Using PET-MAD-S 1.6 in UPET 0.3.1, we look for the strain along [1-100] under uniaxial stress at which NiCu (R-3m) has a mean nearest-neighbour distance of 2.4594 Å, give or take 0.0020 Å. Calculations are available only at the following settings: -2.4, -1.6, -0.8 and 0 %.

A first run at 0 % yields 2.4709 Å.

The next run uses -1.6 %. It was chosen because the value so far is too high and because stretching a crystal usually moves its atoms apart. The result is 2.4463 Å.

The linear estimate from the last two runs is about -0.75 %, so the next run is at -0.8 %, the nearest available setting. It gives 2.4584 Å.

That is close enough to 2.4594 Å to fall within the tolerance, and the search stops after three runs.

Here is the full list of runs, kept in the same order as they were made.

```
strain (%)  mean nearest-neighbour distance (Å)
0                                        2.4709
-1.6                                     2.4463
-0.8                                     2.4584
```